We look for the thickness of a film with (100) faces at which the minimum direct gap of Sr5TeSe4 (I4/m) equals 2.74 eV, allowing a tolerance of 0.02 eV. The answer comes from calculations with PBEsol+D3(BJ) in SIESTA. Before these calculations, the structures had been relaxed with another method, HSE06. The runs were limited to 5, 9.9, 14.9 and 19.9 Å, and any answer has to be chosen from among these settings.

We begin at 9.9 Å, where the calculation gives 2.66 eV. That lies too low. To learn which way the value moves, a second run is made at 14.9 Å. It gives 2.40 eV. That moved away from the target. We therefore turn to the other side and try 5 Å, obtaining 2.74 eV. Since this lies within the tolerance, the search is finished.